The aim is an ionisation energy of 6.007 eV, within 0.060 eV, among 11 films that contain nitrogen. Each candidate gets its own PBE+D3(BJ) calculation in SIESTA. No relaxation was part of these runs. The structures had already been relaxed with PBE.

From earlier runs, the band gap of each candidate is as follows.

| candidate | crystal structure | film | band gap (eV) |
|---|---|---|---|
| GaIn2As2N(100) | I-4m2 | 4.0 Å | 0.3 |
| Si3N4(0001) | P6_3/m | 5.9 Å | 2.2 |
| SiGeN2O(010) | Cm | 6.0 Å | 1.7 |
| Ga2InN3(010) | Cm | 5.0 Å | 0.7 |
| SrMg2N2(11-20) | P-3m1 | 7.3 Å | 0.6 |
| Sn3N4(0001) | P6_3/m | 6.9 Å | 0.2 |
| LiPN2(110) | I-42d | 4.8 Å | 2.8 |
| ZnSiN2(010) | Pna2_1 | 12.6 Å | 2.6 |
| InAlN2(100) | Pna2_1 | 8.6 Å | 1.0 |
| AlGaPN(11-20) | R3m | 7.1 Å | 1.0 |
| AlN(10-10) | wurtzite | 5.4 Å | 2.6 |

For films that contain nitrogen, past results show a larger band gap usually together with a higher ionisation energy. Candidates are picked accordingly.

First candidate: GaIn2As2N(100), with an ionisation energy of 4.536 eV. With the value too low, Si3N4(0001) comes next for its larger band gap of 2.2 eV, and it gives 6.021 eV. Close enough to 6.007 eV. This crystal is the one, found after two runs.